**Searching crystals that contain scandium for a target band gap**

The runs below search 10 crystals that contain scandium for one with a band gap of 3.851 eV, within 0.200 eV. Candidates are taken in turn, and each is calculated with r2SCAN in GPAW. The calculations start from crystal structures that had previously been relaxed with PBE.

For every candidate, the mean atomic mass is known in advance and is listed in the following table.

| candidate | structure | mean atomic mass (u) |
|---|---|---|
| ScAsO4 | I-4 | 30.6 |
| Sc2AlGaN4 | Cm | 30.3 |
| Sc2AgAu | Heusler | 98.7 |
| ScPO4 | I4_1/amd | 23.3 |
| ScAl3N4 | P-43m | 22.7 |
| Sc5InN6 | R32 | 35.3 |
| ScIn3N4 | P-43m | 55.7 |
| ScInCu2O4 | P2/m | 43.9 |
| ScMn6Ge6 | P6/mmm | 62.3 |
| ScInPd2 | Heusler | 93.2 |

The choice of candidates followed a trend seen in earlier results for crystals that contain scandium, where a higher mean atomic mass mostly comes with a smaller band gap.

Calculating ScInCu2O4 first yields a band gap of 1.510 eV.

Being below the target, this calls for a lower mean atomic mass. The next candidate is therefore ScAl3N4, whose mean atomic mass of 22.7 u leads to 3.766 eV.

With this the search ended, since this crystal meets the target of 3.851 eV, after two runs in total.